### Finding the biaxial strain in the (001) plane that gives B2SbAs (P-4m2) a chosen minimum direct gap

For B2SbAs (P-4m2), the minimum direct gap should reach 1.06 eV, within 0.01 eV. The biaxial strain in the (001) plane needed is found with r2SCAN in VASP 6.6.1. Calculations are available only at -2, -1, 0, +1 and +2 %.

The first result, at 0 %, is 1.02 eV.

Too low, but a single run gives no direction. A second run at +2 % gives 0.81 eV.

Since the last step went the wrong way, -1 %, on the other side, comes next and gives 1.06 eV.

This is within the tolerance, so the search ends after three runs.